In this section, the biaxial strain in the (100) plane was sought at which the band gap of GaInCuAgSe4 (I-4) reached 1.905 eV to within 0.005 eV. The runs were made with r2SCAN0 in VASP 6.6.1. Relaxation of the crystal structures had been carried out earlier, with HSE06. Calculations could be performed at 0, +1, +2 and +3 %, and at these settings alone.

The value obtained in the first run, at 0 %, was 1.919 eV. The first run used the extreme setting at one end of the available range, and its value was already too high. Only settings on one side of it could therefore bring the value down, and the next run used +1 %, which gave 1.907 eV. Since the value was within the tolerance, the search concluded, having required two runs in all.